This search seeks the pressure for which GaCuO2 (R-3m) has a lattice parameter c of 16.92 Å, with a tolerance of 0.01 Å. Each run is an LDA calculation performed in GPAW 26.7.0. Within this study, a crystal can be evaluated at 0, 5, 10, 15 and 20 GPa only.

The initial setting is 10 GPa. This gives 16.96 Å. The result up to this point is too high. Given that pressure usually shortens the lattice parameters, the setting 15 GPa is examined next. It gives 16.93 Å. With this result inside the tolerance, the search is complete after two runs.